The task is to find a crystal with a density of 4.674 g/cm³, within 0.100 g/cm³, among 13 crystals of three elements. The density of each candidate is computed separately with CHGNet 0.3.0+D3(BJ) in the chgnet package. The table lists the known mean atomic mass of every candidate.

```
candidate,mean atomic mass (u)
TaNbO5 (P2_1/m),50.6
GeC3O8 (C2),19.7
ScNbO4 (Cmmm),33.6
CdSnO2 (P4mm),65.8
LiAgTe (half-Heusler),80.8
TiCl2F2 (Cmmm),31.4
HfTi3O8 (C2/m),37.5
Ga4SbP3 (Amm2),61.7
W3MoS8 (P-6m2),75.3
GaIn3N4 (Pm),58.8
In2SeS (P-3m1),85.2
LiNbO3 (C2/m),29.6
Bi2Te2S (R-3m),141.0
```

For crystals of three elements, earlier results indicate that the density is mostly higher where the mean atomic mass is higher. The choice of candidates follows this trend.

For GeC3O8, the first candidate, the calculation gives 3.672 g/cm³.

The result is below target, so a higher mean atomic mass is called for. HfTi3O8 has 37.5 u and comes out at 5.668 g/cm³.

Linear estimate from the last two points: a mean atomic mass of about 28.6 u. The closest remaining candidate is LiNbO3, at 29.6 u, which gives 4.115 g/cm³.

A straight line through the last two results puts the target at a mean atomic mass of about 32.4 u. Of the remaining candidates, TiCl2F2 comes nearest (31.4 u). It gives 2.256 g/cm³.

This departs from the rule of thumb, since the result for TiCl2F2 moved away from the target. The mean atomic mass is not all that counts. The search continues. With the value below the target, a candidate with a higher mean atomic mass is needed, and ScNbO4 (33.6 u) gives 4.637 g/cm³.

Since this agrees with the target 4.674 g/cm³, the crystal sought has been found.